This search uses HSE06+SOC in the unnamed code to find out at which biaxial strain in the (11-20) plane the band gap of ScInN2 (R-3m) comes to 2.721 eV, within 0.020 eV. For the record, PBEsol was used to relax the crystal structures before these values were calculated. The available settings are limited to 0, +1, +2 and +3 %.

We start at 0 %, which gives 3.114 eV. Run one used an extreme setting, and its value was too high. That leaves settings on one side only, and +2 % comes next, giving 2.862 eV. By a linear estimate from the last two points, the target sits at about +3.1 %. The run at +3 %, the closest available, gives 2.721 eV. This is close enough to 2.721 eV, and the search ends.